# The share of Te replaced by Se required for a target lattice parameter a in GeSn3Te4 (R3m)

We sought the share of Te replaced by Se at which the lattice parameter a of GeSn3Te4 (R3m) reaches 8.33 Å within 0.02 Å, using PBEsol calculations in VASP. Calculations are available only at the following settings: 0, 25, 50, 75 and 100 %.

At 0 %, the calculation gives 8.78 Å. The first run used the extreme setting and returned a value that was too high. This left settings on a single side of it, of which 50 % was tried next. The result was 8.56 Å. The last step went in the right direction but not far enough, so the next run was made further on, at 75 %. It gives 8.45 Å. Continuing in the same direction, the calculation at 100 % gives 8.32 Å. The result is within the tolerance, so no further runs were required.